Screening crystals of space group P-31m for a given value of lattice parameter a

The lattice parameter a of 8 crystals of space group P-31m is calculated one by one with SCAN+rVV10 in VASP until one comes within 0.09 Å of 7.18 Å.

The following table lists the candidates and their mean atomic masses, which are already known.

```
candidate  mean atomic mass (u)
Li2HfF6                   34.04
Li2NbF6                   24.53
ScSiTe3                   91.17
SrBi2O6                   66.84
GaGeTe3                  105.03
ScSiSe3                   61.99
InGeTe3                  114.05
ScSiS3                    33.84
```

Earlier results for crystals of space group P-31m show that those with a higher mean atomic mass mostly have a larger lattice parameter a. This guides the choice of the next candidate. Starting with ScSiSe3, the calculation gives 6.49 Å. This is too low, so a crystal with a higher mean atomic mass is next: ScSiTe3, whose mean atomic mass is 91.17 u. It gives 7.03 Å. According to a straight line through the last two results, a mean atomic mass of about 99.28 u should meet the target. The closest of the remaining crystals is GaGeTe3, with 105.03 u, which gives 6.94 Å. Contrary to the rule of thumb, GaGeTe3 lies further from the target, which shows that the mean atomic mass alone does not decide the result. The search goes on. With the value too low, a candidate with a higher mean atomic mass follows. InGeTe3, whose mean atomic mass is 114.05 u, gives 7.15 Å. This matches the target of 7.18 Å, so the search stops with this crystal.